Question for this entry: at which pressure does the lattice parameter b of Ga3In2As3P2 (Imm2) come to 4.1079 Å (within 0.0040 Å)? I answer it with PET-OMat-S runs in UPET. I can only run the calculations at 0, 1, 2 and 4 GPa.

The first run, at 0 GPa, gives 4.1286 Å.
So far the result is too high. I know that pressure usually shortens the lattice parameters, so the next setting to try was 1 GPa. It gave 4.1062 Å.
Close enough to 4.1079 Å. Search done.